Here the question is which of 12 point defects in crystals that contain oxygen reaches a change in volume per atom of −1.10 %, give or take 0.20 %. The change in volume per atom is computed for one candidate at a time, with r2SCAN+rVV10 in the unnamed plane-wave code. The distance to the site's neighbours of each candidate is known from earlier calculations and is listed in the table below.

```
candidate   crystal structure                      defect  mean distance to neighbours (Å)
MgAl2O4                  Cmcm  Cd-doped, cell of 70 atoms                           2.1456
TiNiO3                    R-3  Al-doped, cell of 40 atoms                           1.9366
GaCuO2                 Pna2_1  Pb-doped, cell of 32 atoms                           2.6115
GaInO3               P6_3/mmc  Ni-doped, cell of 40 atoms                           1.9086
LiO                  P6_3/mmc  Zn-doped, cell of 72 atoms                           2.0906
MgZn2Hg3O6               P3m1  Al-doped, cell of 36 atoms                           1.8052
SrO2                     Cmcm                    6.25% Ba                           2.6348
K2BrClO6                  R3m   I-doped, cell of 40 atoms                           1.8138
Mg2SiO4                 P-3m1  In-doped, cell of 42 atoms                           2.0330
ZnO               zinc blende  Pb-doped, cell of 32 atoms                           2.3096
HfO2                 P4_2/nmc                      25% Fe                           1.8022
SiO2                 P4_2/mnm  Pt-doped, cell of 48 atoms                           1.9404
```

We can use a trend from earlier results for point defects in crystals that contain oxygen: those with a larger distance to the site's neighbours mostly show a larger change in volume per atom.

First, Al-doped MgZn2Hg3O6 is calculated, with a result of −0.84 %. Because the last result is too high, the next choice is HfO2 with 25% Fe, a crystal with a smaller distance to the site's neighbours (1.8022 Å). It gives −1.02 %. This crystal therefore meets the target of −1.10 %, and the search is complete.